The aim is to establish the strain along [110] under uniaxial stress for which the transverse strain of Ti2Ga2GeSn (P4mm) lies within 0.020 % of −0.082 %. To this end, runs at several settings were made with PBEsol in VASP. The available settings are restricted to -1, -0.5, +0.5 and +1 %, and no intermediate values can be computed.

The initial run is made at +1 %. It gives −0.168 %.

At this stage the result is too low. It is known that a crystal that is stretched in one direction usually shrinks across it, and the search therefore moves to +0.5 %, where the value is −0.083 %. This value lies within the tolerance, so no further runs are needed.